A minimum direct gap of 1.30 eV, within 0.03 eV, is targeted for Ga7InSe8 (P3m1) by varying the biaxial strain in the (0001) plane. All runs were made in VASP with optB88-vdW. Prior to these calculations, the geometries were relaxed using another method, PBE+D3(BJ). Apart from -4.5, -3, -1.5 and 0 %, no settings are accessible to the runs.

A first calculation was made at -4.5 %, giving 1.37 eV.

The first run was made at an extreme of the available settings, and its result was too high. Only settings on one side therefore remain, so -1.5 % was tried next. This gave 0.85 eV.

The target is bracketed by -4.5 % and -1.5 %. At -3 %, which lies between them, 1.20 eV is obtained.

Neither -4.5 % nor -3 % gives a result within tolerance, although the target of 1.30 eV lies between them and no setting exists in between. The nearer of the two is -4.5 %, at 1.37 eV. Interpolating linearly, the target would be reached at about -3.9 %.